This study identifies, by calculation, the share of Se replaced by Te required for the mean nearest-neighbour distance of Sn4Se3S5 (Cm) to equal 2.665 Å within 0.003 Å. All runs use PBEsol as implemented in VASP. Runs are available exclusively at 0, 33.3, 66.7 and 100 %, and no intermediate settings were examined.

A first run is performed at 66.7 % and gives 2.650 Å. With the result too low and only one point available, the trend cannot be inferred, so we also calculate at 100 %, obtaining 2.667 Å. Agreement with 2.665 Å is thus achieved within the tolerance, concluding the search after two runs. Interpolation between runs places the exact target of 2.665 Å at approximately 96.1 %.